Finding the biaxial strain in its plane that gives Ga6Te3Se2S (single layer) a chosen minimum direct gap

At which biaxial strain in its plane does the minimum direct gap of Ga6Te3Se2S (single layer) reach 1.34 eV, within 0.01 eV? We answer this with LDA calculations in CP2K. A relaxation with PBE precedes these calculations and fixes the crystal structures. We can run the calculation only at 0, +1, +2 and +3 %.

At 0 %, the starting point, the calculation yields 1.38 eV. With the first run at the outermost setting and its value too high, all remaining settings lie on a single side. The calculation therefore continues with +1 %, which yields 1.34 eV. This lies within the tolerance, and the search ends after two runs.